# Searching among films that contain silicon for a given ionisation energy

To find which of 11 films that contain silicon has an ionisation energy of 4.780 eV within 0.100 eV, candidates are calculated one at a time with HSE06@PBE in GPAW. Before these calculations, the structures were relaxed with a different method, r2SCAN. Earlier calculations give the band gap of each candidate, as listed below.

| candidate | crystal structure | film | band gap (eV) |
|---|---|---|---|
| Si3Sn(100) | P2/m | 5.7 Å, H-capped | 1.98 |
| SiGe2Sn(110) | I-42d | 8.4 Å, H-capped | 1.72 |
| Li2SiO3(110) | Cmc2_1 | 14.0 Å | 5.84 |
| MgSiO3(001) | C2/c | 4.9 Å | 5.11 |
| LaTaSiGeO8(100) | I-4m2 | 10.4 Å | 4.43 |
| Si3Ge2(001) | C2/m | 5.4 Å, H-capped | 2.96 |
| SnSiO4(010) | Cmmm | 16.1 Å | 3.40 |
| SiGe4(100) | C2/m | 11.5 Å, H-capped | 1.57 |
| SiGe3(100) | C2/m | 6.5 Å, H-capped | 1.76 |
| Mg2Si(111) | antifluorite | 7.3 Å | 1.20 |
| SiSn(0001) | P-6m2 | 20.9 Å, H-capped | 0.74 |

The choice is guided by a trend seen in earlier results for films that contain silicon: those with a larger band gap mostly show a higher ionisation energy.

Starting with Mg2Si(111), the ionisation energy comes out at 3.675 eV. The result is below the target. The next candidate, Si3Sn(100), has a larger band gap of 1.98 eV and gives 5.213 eV. By a linear estimate from the last two results, the target lies near a band gap of 1.76 eV. The closest remaining candidate is SiGe3(100) (1.76 eV), which gives 4.972 eV. The result is above the target. The next candidate, SiGe4(100), has a smaller band gap of 1.57 eV and gives 4.878 eV. This crystal is the one that was looked for, so the search ends after four runs.